## Locating a target density among crystals that contain nickel

Here the task is to find, among 10 crystals that contain nickel, a crystal with a density of 6.58 g/cm³, within 0.20 g/cm³. The density is calculated in VASP with PBEsol, candidate by candidate.

Below, each candidate is listed with its mean atomic mass, which is already known.

| candidate | structure | mean atomic mass (u) |
|---|---|---|
| NaNiS2 | C2/c | 36.45 |
| Mn3Ni2Pd | P2/m | 64.77 |
| LaNi3 | R-3m | 78.75 |
| KNiS6I | P312 | 46.34 |
| AlNi | NiAs type | 42.84 |
| NiSi | P2_13 | 43.39 |
| Ta2CoNi | Pmmm | 119.88 |
| Zn3Ni3Ge2 | Pm | 64.68 |
| ZrNi6Si6 | P6/mmm | 47.07 |
| ZrTiNi2Sn2 | P-4m2 | 82.32 |

Previous results for crystals that contain nickel show mean atomic mass and density rising mostly together, those with a higher mean atomic mass having a higher density. This guides the selection. Ta2CoNi is taken first, with a result of 14.48 g/cm³. Since the value is too high, Zn3Ni3Ge2 is chosen next for its lower mean atomic mass of 64.68 u. It yields 8.60 g/cm³. By a linear estimate, a mean atomic mass of about 45.72 u should meet the target. Among the remaining crystals, KNiS6I lies nearest with 46.34 u. Its result is 3.00 g/cm³. Since the value is too low, ZrNi6Si6 is chosen next for its higher mean atomic mass of 47.07 u. It yields 6.50 g/cm³. It is thus the crystal that was looked for.